Candidate by candidate, r2SCAN calculations in VASP 6.6.1 test 13 crystals of space group I-42d for a band gap within 0.05 eV of 1.27 eV.

Below, each candidate appears with its known mean atomic mass.

| candidate | mean atomic mass (u) |
|---|---|
| CaSiAs2 | 54.50 |
| TlAgSe2 | 117.55 |
| SiSnP2 | 52.19 |
| MgGeSb2 | 85.11 |
| CuPN2 | 30.63 |
| Sc2SnTe | 84.06 |
| MgGeAs2 | 61.69 |
| Cd2SeS | 83.96 |
| BeSnSb2 | 92.81 |
| BeGeP2 | 35.90 |
| GeSn3 | 107.19 |
| Si2GeC | 35.20 |
| SiSn3 | 96.05 |

The search draws on a trend in earlier results for crystals of space group I-42d. Those with a higher mean atomic mass mostly show a smaller band gap.

First up is MgGeSb2, yielding 0.66 eV.

To raise the value, we try MgGeAs2, with a mean atomic mass of 61.69 u, which is lower. It returns 1.19 eV.

The last two results, joined by a straight line, suggest a mean atomic mass of about 58.15 u. Among those left, CaSiAs2 (54.50 u) fits best. Its result is 1.24 eV.

This crystal fits the target, and the search finishes after three runs.